Using VASP 6.6.1 with TM, we vary the shear strain between [100] and [001] for TiCu (P4/nmm) until its mean nearest-neighbour distance comes to 2.553 Å, within 0.002 Å. Only the settings 0, +1.5, +3 and +4.5 % can be computed, and the search is restricted to them.

At 0 %, the first result is 2.565 Å.

Run one was made at the edge of the available settings. Its value was too high, which leaves settings on one side only. Setting +1.5 % comes next and gives 2.552 Å.

The result is close enough to 2.553 Å, and no further runs are needed.

The runs suggest that exactly 2.553 Å corresponds to about +1.38 %.